My aim is a crystal among 12 crystals of space group Immm with a density of 6.43 g/cm³, give or take 0.30 g/cm³. I run PET-OMat-S calculations in UPET for one candidate after another. The following table lists the known mean atomic mass for each candidate.

| candidate | mean atomic mass (u) |
|---|---|
| CoNi2Si6 | 38.31 |
| Zr2VCN2 | 45.57 |
| Zn2Cu3 | 64.28 |
| CoNi2Sn6 | 98.73 |
| Hf2TiV2N5 | 57.68 |
| Ga2Co3Ge2 | 65.93 |
| Sc3Ga2N5 | 34.43 |
| Sc2MnS3 | 40.17 |
| Mg2TaO3 | 46.26 |
| WMo3 | 117.92 |
| Fe2CoPt | 91.43 |
| CoNi2Ge6 | 68.01 |

To choose the next candidate, I relied on earlier results for crystals of space group Immm: in these, a higher mean atomic mass mostly comes with a higher density. The first candidate is CoNi2Si6, with a density of 4.88 g/cm³. The value is too low. So the next pick is Hf2TiV2N5, whose mean atomic mass is higher, at 57.68 u. It gives 9.30 g/cm³. Drawing a straight line through the two latest results suggests a mean atomic mass of roughly 45.10 u. The closest remaining crystal is Zr2VCN2, at 45.57 u, which yields 6.64 g/cm³. This crystal meets the target of 6.43 g/cm³, and I stopped the search here.